## The density of LiCu2Si (Heusler) as a function of pressure

The task is to find the pressure that brings the density of LiCu2Si (Heusler) to 6.476 g/cm³ within 0.040 g/cm³. To this end, calculations were performed with PBEsol in Quantum ESPRESSO. The available settings are limited to 0, 5, 10, 15 and 20 GPa, and calculations at intermediate values are not possible.

The initial run was made at 0 GPa and produced 5.908 g/cm³. The value obtained so far is too low. Since pressure raises the density, the next run was made at 10 GPa, which gives 6.322 g/cm³. A linear estimate from the last two results places the target at about 13.7 GPa. The run was made at 15 GPa, the closest setting available, and yielded 6.497 g/cm³. The search is therefore complete, having required three runs in total.

A summary of every run described above follows, listed in the order in which the runs were completed.

```
pressure (GPa)  density (g/cm³)
0                         5.908
10                        6.322
15                        6.497
```